# Finding a target minimum direct gap among crystals that contain hafnium

Which of these 14 crystals that contain hafnium has a minimum direct gap of 3.330 eV, to within 0.100 eV? We find out by calculating candidates one after another with HSE03 in VASP 6.6.1. Structural relaxation was done separately and earlier, with PBEsol. The mean atomic mass of each candidate is already known and is listed below.

| candidate | structure | mean atomic mass (u) |
|---|---|---|
| ZrHfO4 | P2_1/c | 56 |
| Ba2Sc4ZrHfO12 | Pm | 46 |
| Ba2ZrHfO6 | P4/mmm | 64 |
| Hf3Si3N8 | P-6 | 52 |
| BaHfAl2O6 | P2_1/m | 47 |
| ZrHfGe2O8 | C222 | 45 |
| ZrHfSi2O8 | I-4m2 | 38 |
| HfPdSi | half-Heusler | 104 |
| ZrHfTi2O8 | C222 | 41 |
| Zr2HfSiO8 | I-42m | 43 |
| Hf3SnO8 | Pmmm | 65 |
| HfTiO4 | I4_1/amd | 48 |
| HfSnO4 | I4_1/amd | 60 |
| HfTiO4 | Pmc2_1 | 48 |

For crystals that contain hafnium, earlier results point to a trend: as the mean atomic mass goes up, the minimum direct gap mostly goes down. So a higher mean atomic mass suggests a smaller minimum direct gap, and we pick accordingly.

For the first candidate, HfTiO4 (I4_1/amd), the minimum direct gap is 5.011 eV. The result is above target, so a higher mean atomic mass is called for. Hf3SnO8 has 65 u and comes out at 3.311 eV. This crystal fits the requirement, which wraps up the search after two runs.